Target uniaxial stress of WO3 (P6/mmm): determination of the strain along [11-20] under uniaxial stress

At which strain along [11-20] under uniaxial stress does the uniaxial stress of WO3 (P6/mmm) reach 1.88 GPa, within 0.40 GPa? Calculations with PBE in VASP answer this. The accessible settings are limited to -1, -0.5, +0.5 and +1 %.

A first run at +1 % yields 3.43 GPa. Because more stretching needs more tensile stress, a value that is too high calls for a move to +0.5 %. That setting gives 1.74 GPa. The target 1.88 GPa is met within the tolerance, which ends the search after two runs.